### Search among crystals of three elements for a given formation energy

Which of 9 crystals of three elements has a formation energy of -2.10 eV/atom, within 0.09 eV/atom? We calculate the formation energy for one candidate at a time with LDA in CP2K. Each candidate's mean atomic mass is already known. It is listed below.

| candidate | mean atomic mass (u) |
|---|---|
| Sc4GaN5 (C2/m) | 31.96 |
| Si5Ge6Pb (Cm) | 65.28 |
| CaHg2P2 (I4/mmm) | 100.64 |
| HgGeSb2 (R3m) | 129.19 |
| Si3Bi4O12 (I-43d) | 58.53 |
| ZrMoS4 (P-6m2) | 52.57 |
| Ca3AsF3 (Pm-3m) | 36.02 |
| Pb3Se2S (Immm) | 135.27 |
| GaIn3As4 (P-43m) | 89.23 |

The search relies on a rule for crystals of three elements. From earlier results, those with a higher mean atomic mass mostly show a higher formation energy.

We start with HgGeSb2. It gives 0.16 eV/atom. Above the target, so we move to a lower mean atomic mass. Si3Bi4O12 has 58.53 u and gives -2.16 eV/atom. The search is complete. This is the crystal it was looking for.